### Tuning the ionisation energy of GaAs (wurtzite) by thickness of a film with (10-10) faces

The task is to determine the thickness of a film with (10-10) faces that brings the ionisation energy of GaAs (wurtzite) to 5.57 eV, allowing a deviation of 0.02 eV. Each run is an rSCAN calculation in GPAW. The geometries used here come from an earlier relaxation with PBEsol. Consider only 3.5, 6.9, 10.4 and 13.8 Å, since runs at any other setting are not possible here.

At 10.4 Å, the calculation yields 5.22 eV. Too low. To learn which way to move, a second run follows at 6.9 Å, giving 5.27 eV. Right direction, too small a step. At 3.5 Å the calculation gives 5.57 eV. The result is within the tolerance of the target value, so no further run is needed. The search took three runs.